The question considered is which pressure brings the mean nearest-neighbour distance of Ge3SO6 (Cmcm) to 1.754 Å, with a tolerance of 0.001 Å. It is answered by rev-vdW-DF2 calculations in VASP 6.6.1. The search is restricted to the computed settings, namely 0, 1, 2 and 4 GPa.

A first calculation at 0 GPa gives 1.767 Å. As pressure usually brings the atoms closer together, and the value obtained so far was too high, the search continued with 2 GPa. The result was 1.759 Å. A straight line through the last two runs reaches the target at about 3.2 GPa. The nearest available setting is 4 GPa, which gives 1.754 Å. The result is close enough to 1.754 Å, so no further runs are needed. The search took three runs.